The mean nearest-neighbour distance across crystals that contain silicon and the search for a chosen value

Calculations with PBE in CP2K 2026.2 are used to search 14 crystals that contain silicon for one whose mean nearest-neighbour distance comes to 2.6748 Å, allowing a deviation of 0.0300 Å, with one candidate calculated at a time.

For all candidates the mean atomic mass is known in advance, as the following table shows.

```
candidate   structure  mean atomic mass (u)
Nb5Cu4Si4        I4/m                 63.93
Ni4Si3Ge         P2_1                 48.96
Si2As3PO14         P1                 26.79
LuOs2Si2       I4/mmm                122.32
Si3Ge4Sn        P-43m                 61.69
HfSiGeS6           P2                 52.40
ZrMoSi2          R-3m                 60.84
YTaSi2         Pmc2_1                 81.51
Mg2SiSnN4         I-4                 31.43
TaWSi3Ge         Amm2                 86.95
TaNiSi2        I4/mmm                 73.95
SnSiO4           Cmmm                 35.13
La2Pt2SiGe       Imm2                128.12
ZrTiPdSi3        Amm2                 54.96
```

For crystals that contain silicon, earlier results indicate that a higher mean atomic mass mostly comes with a larger mean nearest-neighbour distance. This relation is used to direct the search.

For the first candidate, YTaSi2, the result is 2.5914 Å. The result lies below the target, so the next candidate should have a higher mean atomic mass. This is TaWSi3Ge, whose mean atomic mass is 86.95 u, and it yields 2.6634 Å. The search therefore ends with this crystal, which matches the target of 2.6748 Å after two runs.